## Screening crystals that contain zirconium by mean nearest-neighbour distance

Among 10 crystals that contain zirconium, one with a mean nearest-neighbour distance of 2.144 Å, within 0.020 Å, is sought. Each candidate gets a separate rSCAN calculation in VASP. Each candidate's mean atomic mass is known in advance and listed below.

```
candidate           mean atomic mass (u)
ZrC (NiAs type)                       52
ZrSnPb2O6 (Fm-3m)                     72
Ba2ZrTiO6 (P4mm)                      51
Zr2GeSnO8 (Cmm2)                      42
Zr2SnPb3O9 (Amm2)                     71
ZrTiPb2O6 (P4/mmm)                    65
ZrSnO4 (Pnc2)                         46
Ba2ZrSnO6 (P4/mmm)                    58
BaZrAl2O6 (P4/mmm)                    38
ZrTi (CsCl type)                      70
```

Within crystals that contain zirconium, earlier results indicate that the mean nearest-neighbour distance is mostly larger where the mean atomic mass is higher. This guides which candidate comes next.

Candidate one is BaZrAl2O6, at 1.995 Å. The value falls short of the target, which points to a higher mean atomic mass. ZrSnO4, with 46 u, gives 2.032 Å. By a linear estimate from the last two results, the target lies near a mean atomic mass of 70 u. The closest candidate left is ZrTi (70 u), which yields 2.955 Å. Drawing a straight line through the two latest points gives a mean atomic mass near 49 u, so Ba2ZrTiO6 (51 u) is next. It gives 2.144 Å. This crystal is the one sought, and the search ends.